The biaxial strain in the (10-10) plane at which the minimum direct gap of ZnCdSn2O6 (R3) attains 1.341 eV, to within 0.003 eV, is to be determined. For this purpose, calculations are carried out with LDA using CP2K 2026.2. The settings open to calculation are restricted to -1.5, -0.75, 0, +0.75 and +1.5 %.

A first calculation is made at +0.75 %, giving 1.282 eV. This value is too low. Since a single run does not show in which direction to proceed, a second run is made at 0 %. It gives 1.333 eV. Although the value moved towards the target, it did not reach it. The setting is therefore taken further, to -1.5 %, which gives 1.348 eV. If the last two runs are joined by a straight line, the target is reached at about -0.80 %. The nearest setting that can be used is -0.75 %, where the value is 1.340 eV. The tolerance is thereby met, and no further runs are needed.